The question is which of 11 crystals that contain tungsten reaches a mean nearest-neighbour distance of 2.801 Å, with a tolerance of 0.030 Å. Candidates are calculated individually with rVV10 in the unnamed plane-wave code.

Each candidate's mean atomic mass is known beforehand and is given in the table below.

<table>
<tr><th>candidate</th><th>structure</th><th>mean atomic mass (u)</th></tr>
<tr><td>ReW2MoS8</td><td>P3m1</td><td>75.53</td></tr>
<tr><td>Hf3WTe4S4</td><td>P3m1</td><td>113.16</td></tr>
<tr><td>NbW2MoS8</td><td>P-6m2</td><td>67.75</td></tr>
<tr><td>TaWTeSe3</td><td>P3m1</td><td>121.55</td></tr>
<tr><td>ZnWO4</td><td>P2/c</td><td>52.20</td></tr>
<tr><td>WBrN</td><td>P-6m2</td><td>92.58</td></tr>
<tr><td>WTeS</td><td>R3m</td><td>114.50</td></tr>
<tr><td>TaWTe4</td><td>P-3m1</td><td>145.86</td></tr>
<tr><td>W2MoO6</td><td>P3m1</td><td>62.18</td></tr>
<tr><td>ReWTe2Se2</td><td>P3m1</td><td>130.53</td></tr>
<tr><td>In8WSe6S</td><td>P3m1</td><td>100.52</td></tr>
</table>

For crystals that contain tungsten, earlier results link a higher mean atomic mass with a larger mean nearest-neighbour distance in most cases. Candidates are picked on that basis. Hf3WTe4S4 is calculated first and gives 2.726 Å. To bring the value up, TaWTeSe3 is calculated next, with a higher mean atomic mass of 121.55 u. It yields 2.639 Å. For TaWTeSe3, the result departs from the rule of thumb and moves away from the target. Factors besides mean atomic mass play a role here. The search proceeds. To bring the value up, TaWTe4 is calculated next, with a higher mean atomic mass of 145.86 u. It yields 2.802 Å. With this result the target of 2.801 Å is met, and the search stops after three runs.